Which of these 12 crystals of space group P-4m2 has a volume per atom of 16.027 Å³, within 0.500 Å³? We calculate the volume per atom for one candidate at a time, using r2SCAN in the unnamed code.

The table below lists the mean atomic mass of each candidate, which we already know.

| candidate | mean atomic mass (u) |
|---|---|
| GaIn3As4 | 89.2 |
| MgGeSb2 | 85.1 |
| Cd2TeO | 92.1 |
| LiTlSe2 | 92.3 |
| CdSiN2 | 42.1 |
| Cd2SO | 68.2 |
| Ti2CuP3 | 42.0 |
| Cd2SeO | 79.9 |
| Ga4AsP3 | 55.8 |
| ZnSnN2 | 53.0 |
| Ga3InP4 | 56.0 |
| TlAgS2 | 94.1 |

We can use a trend seen in earlier results for crystals of space group P-4m2. Those with a higher mean atomic mass mostly have a larger volume per atom, which tells us where to look. For LiTlSe2, the first one we try, the volume per atom is 27.182 Å³. That is too high, so next we try a crystal with a lower mean atomic mass: ZnSnN2, whose mean atomic mass is 53.0 u. It gives 13.679 Å³. The linear estimate from the last two results is a mean atomic mass of about 59.8 u. Among those left, Ga3InP4 is nearest at 56.0 u, and its result is 21.549 Å³. We are above the target, which points to a lower mean atomic mass. The next candidate is Ga4AsP3, with a mean atomic mass of 55.8 u, and it gives 20.846 Å³. This search ends without finding the crystal we wanted. According to the results so far and the rule we used to choose candidates, its mean atomic mass should lie between 53.0 u and 55.8 u. None of the untried candidates has a mean atomic mass in that range. Over all four runs, the closest result was the one for ZnSnN2, at 13.679 Å³.